Target lattice parameter a of BiSb3Te4Se2 (single layer): search over share of Te replaced by S

Sought: the share of Te replaced by S at which BiSb3Te4Se2 (single layer) has a lattice parameter a of 4.214 Å, within 0.010 Å. Calculated with PBEsol in SIESTA 5.4.2. Runs are possible only at the following settings: 0, 25, 50, 75 and 100 %.

At 75 % the result is 4.037 Å. The result lies below the target, and a single run gives no direction. The run at 100 % gives 3.969 Å.

A straight line through the last two runs reaches the target at about 10 %. The nearest available setting, 0 %, gives 4.211 Å. This meets the target within the tolerance. The search ends after three runs.